# Finding the biaxial strain in the (001) plane at which CuPb2TeO6 (I4/m) reaches the wanted volume per atom

Using r2SCAN in VASP 6.6.1, we search for the biaxial strain in the (001) plane at which the volume per atom of CuPb2TeO6 (I4/m) equals 13.003 Å³ within 0.010 Å³. Runs are possible only at -1, 0, +1 and +2 %.

The first run, at +2 %, gives 13.068 Å³. It is known that stretching a crystal usually gives it more volume. With the value too high, the next setting is +1 %, and it gives 13.009 Å³. This is close enough to the target, and the search ends after two runs.